Among 12 crystals that contain hafnium, the workflow seeks one with a transverse speed of sound within 0.070 km/s of 1.306 km/s, calculating the transverse speed of sound with SevenNet-l3i5 in SevenNet for one candidate at a time. The following table gives the mean atomic mass of every candidate, known in advance.

```
candidate          mean atomic mass (u)
Hf4CrCN4 (R3m)                       83
Hf2TiVO8 (P-1)                       49
HfSi2SnO8 (I-4m2)                    40
HfWN2 (P-6m2)                        98
Hf2In2O7 (C2/m)                      64
Zr2HfTiN2 (Pm)                       73
HfTiCN (P3m1)                        63
Ba2ScHfO6 (Fm-3m)                    59
Hf2NiPt5Si8 (Pm)                    101
Hf2SiGeO8 (Cmmm)                     49
ZrHfN2 (P4/nmm)                      74
Zr2Hf3C4N (R3m)                      78
```

For crystals that contain hafnium, the transverse speed of sound is mostly lower where the mean atomic mass is higher, according to earlier results. The next candidate is chosen on this basis.

First, Hf4CrCN4 is calculated. Its transverse speed of sound is 2.417 km/s. To lower the result, Hf2NiPt5Si8 is tried, with a higher mean atomic mass of 101 u. It gives 1.302 km/s. The search stops here, since this crystal matches 1.306 km/s.